Calculations with PBEsol in VASP are used to find the biaxial strain in the (0001) plane that brings the mean nearest-neighbour distance of SiGe2Pb (P3m1) to 2.5369 Å within 0.0008 Å. Only the following settings can be evaluated: -1.6, -0.8, 0, +0.8 and +1.6 %.

The search begins at 0 %, which gives 2.5282 Å. At this stage the result is too low. It is known that stretching a crystal usually moves its atoms apart. The search therefore moves to +0.8 %, where the value is 2.5327 Å.

The linear estimate based on the last two runs is approximately +1.55 %. The closest setting that can be used is +1.6 %, and it yields 2.5373 Å. This satisfies the tolerance, and the search is concluded.